### Finding the thickness of a film with (001) faces at which W2MoSi6 (Immm) attains a target mean nearest-neighbour distance

I searched for the thickness of a film with (001) faces at which the calculated mean nearest-neighbour distance of W2MoSi6 (Immm) equals 2.5840 Å within 0.0020 Å. All runs used PET-OMat-S in UPET 0.3.1. Only a fixed set of settings could be run, namely 4.8, 9.7, 14.5 and 19.4 Å.

The first run, at 4.8 Å, gave 2.5555 Å. Since the first result, taken at the outermost setting, was too low, only one direction was left to explore. The next run used 9.7 Å and returned 2.5728 Å.

The last step went the right way but not far enough, so I continued to 19.4 Å, which gave 2.5890 Å. Because the target lies between the results for 9.7 Å and 19.4 Å, the next setting was 14.5 Å, giving 2.5843 Å. This falls within the tolerance, and the search was complete.